## Finding the biaxial strain in the (11-20) plane at which AlIn3O6 (R3) reaches a set band gap

Question: at which biaxial strain in the (11-20) plane does the band gap of AlIn3O6 (R3) reach 1.629 eV, within 0.005 eV? I answer it with PBE calculations in GPAW. Runs are possible at -2.4, -1.6, -0.8 and 0 % only, so I have to work with those points.

At 0 % the first run gives 1.585 eV. My first run was at one end of the range of settings, and its value came out too low. That leaves only settings on one side, so I ran -1.6 % next. It gives 1.662 eV. A straight line through the last two runs reaches the target at about -0.91 %. The nearest available setting is -0.8 %, which gives 1.627 eV. That is within the tolerance. At -0.8 % the value is 1.627 eV, reached after three runs.